Calculations with PET-MAD-S 1.6+D3(BJ) in UPET were used to find the share of Ga replaced by Al at which GaBP2 (R3m) has a density of 2.621 g/cm³, within 0.060 g/cm³. Runs can only be carried out at the following settings: 0, 33.3, 66.7 and 100 %.

First, a run at 33.3 % was made, giving 3.421 g/cm³. Too high a value was obtained, and one run does not show which way to go. A second run at 100 % gave 2.641 g/cm³. This agrees with the target of 2.621 g/cm³ within the tolerance. In total, two runs were made.